Among 12 crystals with the Heusler structure that contain tin, we looked for a crystal with a volume per atom of 14.1 Å³, within 0.1 Å³. Each candidate was calculated separately with PBEsol in Quantum ESPRESSO 7.5. For all candidates, the mean atomic mass was available in advance, as listed in the following table.

| candidate | mean atomic mass (u) |
|---|---|
| MgNi2Sn | 65.10 |
| TiNi2Sn | 70.99 |
| CuPd2Sn | 98.77 |
| YPt2Sn | 149.44 |
| CoCu2Sn | 76.18 |
| HfNi2Sn | 103.65 |
| FeRh2Sn | 95.09 |
| VNi2Sn | 71.76 |
| Ni2AgSn | 85.99 |
| Ni2WSn | 104.98 |
| LiPt2Sn | 128.95 |
| ZrCo2Sn | 81.95 |

Among crystals with the Heusler structure that contain tin, earlier results indicated that the volume per atom was mostly larger where the mean atomic mass was higher. The search was guided by this. First, FeRh2Sn was calculated, giving a volume per atom of 14.7 Å³. With the result too high, we chose Ni2AgSn, whose mean atomic mass of 85.99 u was lower. Its calculation gave 14.1 Å³. This was the crystal we had been looking for, and the search ended there.